### Screening of crystals of space group R32 for a prescribed formation energy

The formation energy is calculated with PBEsol in GPAW for one candidate at a time, until one of 14 crystals of space group R32 gives -2.7391 eV/atom within 0.1000 eV/atom.

From previous calculations, the volume per atom is available for each candidate. These values are given below.

```
candidate  volume per atom (Å³)
Pb5P                     27.244
VMnO3                    10.118
LaFe2BiO6                11.299
W2MoN3                    9.998
Ta3Nb3Sn2                18.162
Pb5As                    27.824
MgSiO3                    8.790
SrTiAl2O6                10.105
SrHfFe2O6                10.670
BaTiAl2O6                10.768
Pb5Sb                    29.147
Ta3Nb3Si2                16.258
VFeO3                     9.769
SrZrAl2O6                10.235
```

The choice is guided by a trend seen in earlier results for crystals of space group R32: the volume per atom and the formation energy mostly rise together.

1. For Ta3Nb3Sn2, the first candidate, the formation energy comes out as -0.1605 eV/atom.
2. Too high. A smaller volume per atom is chosen next, that of MgSiO3 (8.790 Å³), which yields -2.6892 eV/atom.

This matches -2.7391 eV/atom within the tolerance, so the search is concluded with this crystal.